Adjusting strain along [001] under uniaxial stress to reach a target band gap for SrTiO3 (cubic perovskite)

The question is which strain along [001] under uniaxial stress brings the band gap of SrTiO3 (cubic perovskite) to 3.153 eV, within 0.005 eV. It is answered by HSE06 calculations carried out with the unnamed code. All structures used here had previously been relaxed with PBE. Runs are available at 0, +1, +2 and +3 % and at no intermediate or further settings.

The run at 0 % is the first and gives 3.252 eV.

The first run used a setting at one end of the available range, and the result was too high. Only settings on one side are therefore left, and +1 % was run next. It gave 3.219 eV.

Drawing a straight line through the last two points puts the target near +3.0 %. The run at +3 %, the nearest available setting, gives 3.156 eV.

The result is within the tolerance, which ends the search. In total, three runs were needed.